### A target formation energy among crystals of space group I-42d that contain phosphorus

The task is to find which of 10 crystals of space group I-42d that contain phosphorus has a formation energy of -0.1930 eV/atom, give or take 0.0200 eV/atom. Each candidate is calculated in turn with r2SCAN, using GPAW. For each of the candidates, the mean nearest-neighbour distance is known from previous calculations:

```
candidate  mean nearest-neighbour distance (Å)
CdSiP2                                   2.335
MgSiP2                                   2.328
SiSnP2                                   2.404
GeSnP2                                   2.458
MgGeP2                                   2.387
SiPbP2                                   2.430
ZnGeP2                                   2.342
CdGeP2                                   2.395
ZnSiP2                                   2.284
CdSnP2                                   2.534
```

For crystals of space group I-42d that contain phosphorus, earlier results suggest a useful rule: where the mean nearest-neighbour distance is larger, the formation energy is mostly higher too. This helps decide which candidate to try. The calculation for ZnSiP2, the first candidate, gives -0.4082 eV/atom. Too low, so we move to a larger mean nearest-neighbour distance. The choice is ZnGeP2, whose mean nearest-neighbour distance is 2.342 Å, and its result is -0.2979 eV/atom. Joining the last two results with a straight line points to a mean nearest-neighbour distance near 2.397 Å. The closest remaining candidate is CdGeP2, at 2.395 Å, which yields -0.1732 eV/atom. With this, the target of -0.1930 eV/atom is met within the tolerance, and the search among the crystals is over.